Finding the thickness of a film with (11-20) faces that gives B2PN (R3m) a chosen mean nearest-neighbour distance

Which thickness of a film with (11-20) faces gives B2PN (R3m) a mean nearest-neighbour distance of 1.576 Å? A deviation of up to 0.004 Å is accepted. The mean nearest-neighbour distance is calculated with PET-MAD-S 1.6 in UPET. Calculations can be done for 5.8, 7.3, 8.7 and 10.2 Å and for no other setting.

Start at 8.7 Å. This gives 1.635 Å.

The value is too high, and one point gives no direction. A second run at 10.2 Å gives 1.643 Å.

The step went the wrong way. A run at 5.8 Å, on the opposite side, gives 1.573 Å.

This meets the target, 1.576 Å, within the tolerance. The search took three runs.